We calculate the elastic constant C13 of 9 crystals that contain aluminium one by one with LDA in CP2K until one reaches 58.53 GPa within 2.00 GPa. The following table collects the formation energy of the candidates from earlier calculations.

| candidate | formation energy (eV/atom) |
|---|---|
| Al3P2N (I-4m2) | -0.7787 |
| Al2InP2N (I-4m2) | -0.5730 |
| GaAlSb2 (P3m1) | -0.1632 |
| Al3Ga3SbAs5 (P3m1) | -0.3638 |
| Al4TeSe2S (R3m) | -0.6561 |
| AlInS3 (R32) | -0.9528 |
| Al2GaAs2P (I-4m2) | -0.4803 |
| Al2GaBiAs2 (P3m1) | -0.2165 |
| AlGa2As2N (P3m1) | -0.3496 |

Among crystals that contain aluminium, a higher formation energy mostly goes with a lower elastic constant C13, according to earlier results. The search uses this to pick candidates.

The search begins with Al3Ga3SbAs5. Its elastic constant C13 is 33.63 GPa. The result is too low, so we move to a crystal with a lower formation energy: Al4TeSe2S, with -0.6561 eV/atom. It gives 10.79 GPa. Against the rule of thumb, Al4TeSe2S takes us further from the target. The formation energy is clearly not all that counts, and we go on. We are below the target and move to a lower formation energy: AlInS3, at -0.9528 eV/atom, yields 59.03 GPa. After three runs, AlInS3 gives 59.03 GPa and meets the target.